Screening crystals that contain fluorine for a target refractive index

Here the candidates are 14 crystals that contain fluorine, and the target is a refractive index of 1.66 within 0.04. We compute it with PBEsol in VASP 6.6.1 for one crystal at a time.

The band gap of every candidate is already known from previous calculations. The values are collected here:

| candidate | structure | band gap (eV) |
|---|---|---|
| SrHF | half-Heusler | 4.4 |
| NbAlF8 | Amm2 | 4.3 |
| SrZnF4 | P4/mmm | 3.9 |
| InF3 | ReO3 type | 3.8 |
| Mg2ScSe3F | P-6m2 | 1.5 |
| K2PdF4 | P4/mmm | 1.4 |
| CsGeF3 | R3c | 4.1 |
| SnF2 | P4_12_12 | 3.1 |
| RbNaBeF4 | P6_3 | 6.3 |
| MgF2 | P6_222 | 6.5 |
| NaLi3F4 | Pm-3m | 7.8 |
| CdF2 | P3_121 | 2.1 |
| PbF2 | P4_12_12 | 4.1 |
| SrZnNF | P4/nmm | 1.3 |

What we know from crystals that contain fluorine is that a larger band gap tends to come with a lower refractive index. The choice of candidates follows from this. For SrZnNF, the first crystal we calculate, the refractive index is 2.36. That is too high, so the next candidate has a larger band gap: SrHF, with 4.4 eV. It gives 1.68. This crystal matches the target of 1.66, and the search ends after two runs.